Question for this entry: at which biaxial strain in the (001) plane does the mean nearest-neighbour distance of RuSe4 (C2/m) come to 2.467 Å (within 0.001 Å)? I answer it with rev-vdW-DF2 runs in VASP. Runs are possible at -1.5, 0, +1.5 and +3 % and at no other setting.

The first run, at +1.5 %, gives 2.459 Å.

The current value is too low, and stretching a crystal usually moves its atoms apart. That points me to +3 %, which came out at 2.466 Å.

This is within tolerance, so the search ends after two runs.